Finding the biaxial strain in the (001) plane that gives HfTiCN (P4/mmm) a target density

We look for the biaxial strain in the (001) plane that brings the density of HfTiCN (P4/mmm) to 9.41 g/cm³, with a tolerance of 0.01 g/cm³. Each run uses optB88-vdW in CP2K 2026.2. For this task, you pick your runs from 0, +0.5, +1 and +1.5 % and from nothing else.

A first calculation at 0 % gives 9.56 g/cm³. The current value is too high. From physics we know that stretching a crystal usually lowers its density, so +0.5 % is the sensible next choice. It yields 9.48 g/cm³. A straight line through the two latest points meets the target at roughly +0.94 %. At +1 %, the nearest setting, the result is 9.41 g/cm³. With this result the search is complete.